At which biaxial strain in the (0001) plane does the strain normal to the plane of Al2AsP (R3m) equal 0.27 %, within 0.05 %? rSCAN calculations in VASP 6.6.1 are used to answer this. Runs are available at -1, -0.5, +0.5 and +1 % and at no intermediate or further settings.

Starting at +1 %, the calculated value is -0.47 %. So far the result is too low. From physics, a crystal that is stretched in a plane usually gets thinner across it. Accordingly, +0.5 % was run next, and it gave -0.23 %. A linear estimate based on the last two runs gives -0.54 %. This is rounded to the nearest available setting, -0.5 %, which gives 0.26 %. This is sufficiently close to the target of 0.27 %, so the search ends after three runs.

The runs described above are listed in the following table in order of execution.

```json
[
  {"strain (%)": 1, "normal strain (%)": -0.47},
  {"strain (%)": 0.5, "normal strain (%)": -0.23},
  {"strain (%)": -0.5, "normal strain (%)": 0.26}
]
```